Goal: among 15 crystals of three elements, one with a band gap of 3.482 eV, within 0.100 eV. I run HSE06@PBE in GPAW 26.7.0 on the candidates one after the other. Before these runs, the structures were relaxed with LDA.

The table below gives the mean atomic mass of each candidate, which I already had.

| candidate | structure | mean atomic mass (u) |
|---|---|---|
| Al2InSb3 | I-4m2 | 89 |
| AlB2N3 | P6_3mc | 15 |
| ZnCdTe2 | P-4m2 | 108 |
| GaInO3 | P6_3/mmc | 47 |
| HfSnN2 | Ima2 | 81 |
| CsCaH3 | cubic perovskite | 35 |
| Zn4TeSe3 | Cm | 78 |
| BiSeCl | Pnma | 108 |
| AlInO3 | R32 | 38 |
| Ga3InO6 | R3 | 42 |
| MgZnO2 | C2/m | 30 |
| Na3ICl2 | P-6m2 | 44 |
| CsAsF6 | R-3 | 40 |
| HfSiC2 | P3m1 | 58 |
| Si3Ge3N8 | C2 | 30 |

I go by a trend among crystals of three elements: a higher mean atomic mass usually comes with a smaller band gap. For AlInO3, the first candidate, the result is 4.367 eV. To bring the value down I chose HfSiC2, whose mean atomic mass of 58 u is higher. Its result is 1.930 eV. By a straight line through the last two points, the target lies at a mean atomic mass of about 45 u. Of the candidates left, Na3ICl2 is closest with 44 u. It gives 3.513 eV. That matches 3.482 eV within tolerance, so I have my crystal.